### Control of density in Ti7C3N4 (I4mm) by pressure

Using GFN1-xTB in tblite, runs at several settings of the pressure are made until the density of Ti7C3N4 (I4mm) lies within 0.005 g/cm³ of 5.434 g/cm³. The available settings are limited to 0, 1.5, 3 and 4.5 GPa.

A first calculation at 0 GPa gives 5.337 g/cm³. Given that pressure raises the density and that the present value is too low, the next run uses 1.5 GPa. Its result is 5.370 g/cm³. Drawing a straight line through the last two results gives about 4.4 GPa for the target. We use 4.5 GPa, the nearest available setting, and obtain 5.432 g/cm³. The target value 5.434 g/cm³ is reached within the tolerance, which ends the search.